### The formation energy of TiAg3 (P6_3/mmc) as a function of share of Ag replaced by Al

The aim is to determine at which share of Ag replaced by Al the formation energy of TiAg3 (P6_3/mmc) reaches -0.319 eV/atom, within 0.010 eV/atom. This is addressed with calculations at the PET-OMat-S level in UPET. Calculations are available only at 0, 33.3, 83.3 and 100 %.

The first run, at 0 %, gives 0.125 eV/atom. A value that is too high at the very edge of the range leaves only one direction open. Accordingly, 83.3 % is tried next, with a result of -0.295 eV/atom.

The result approached the target without reaching it, so the search continues in the same direction. At 100 % the value is -0.325 eV/atom. This is within the tolerance of the target, and the search ends here.